The aim of this part was to find the pressure at which the mean nearest-neighbour distance of ZnSnO2 (P2_1/m) reached 2.020 Å, within 0.001 Å. To answer this, calculations were run with r2SCAN+D3(BJ) in VASP. Because runs were possible at 0, 5, 10 and 15 GPa only, the search was restricted to this set of settings.

The first run, at 10 GPa, gave 2.010 Å. At this point the value was too low. From physics, pressure usually brings the atoms closer together. Following this, 5 GPa was run next and gave 2.020 Å. Since this lay within the tolerance, no further runs were needed, and two runs had been made in total.